With PBE in the unnamed code, 11 crystals of space group P4/mmm that contain ruthenium are calculated one at a time until a volume per atom within 0.40 Å³ of 15.82 Å³ is found.

The candidates with their known mean atomic mass are as follows.

```
candidate  mean atomic mass (u)
IrRuSi3                   75.51
TaRu                     141.01
RuTe3                    120.97
Al4Ru3                    58.73
Ru3B2                     64.97
Ru2SiGe3                  74.69
PdRuGe3                   85.08
TiRu4Ge                   87.46
MgRuO                     47.12
KRu                       70.08
Al5Co3Ru2                 51.38
```

The choice is guided by earlier results for crystals of space group P4/mmm that contain ruthenium: in most of them, a higher mean atomic mass is accompanied by a larger volume per atom. PdRuGe3 is calculated first, giving a volume per atom of 23.48 Å³. Above target. Next: MgRuO, lower mean atomic mass (47.12 u). Result: 12.84 Å³. On a linear estimate the target corresponds to a mean atomic mass of about 57.75 u. Among those left, Al4Ru3 lies closest with 58.73 u. Its result is 15.14 Å³. The last two results, taken on a straight line, point to a mean atomic mass of about 62.16 u. The next candidate is therefore Ru3B2 (64.97 u), giving 13.30 Å³. The result for Ru3B2 moved away from the target, contrary to the working rule, so the mean atomic mass is not all that counts. The search continues. Since the value lies below the target, IrRuSi3 is chosen for its higher mean atomic mass of 75.51 u. Its result is 15.69 Å³. The result matches the target of 15.82 Å³, so this crystal is the one looked for, found after five runs.